**Finding the strain along [001] under uniaxial stress that gives YSc2InN4 (I-4m2) the wanted minimum direct gap**

The question was at which strain along [001] under uniaxial stress the minimum direct gap of YSc2InN4 (I-4m2) reached 0.688 eV, within 0.006 eV. I answered it with calculations using PBE in ABINIT. The structures were not relaxed in these runs, as that had already been done with PBEsol. Runs were possible at -3, -2, -1 and 0 % and at no other settings.

At −3 %, the first result was 0.630 eV. The result from the first run, made at an end setting, was too low. Because no setting existed past that end, the search could only continue in one direction, and −2 % gave 0.689 eV.

With that run inside the tolerance, the search was complete after two runs. An interpolation between the calculated points gave about −2.02 % for exactly 0.688 eV.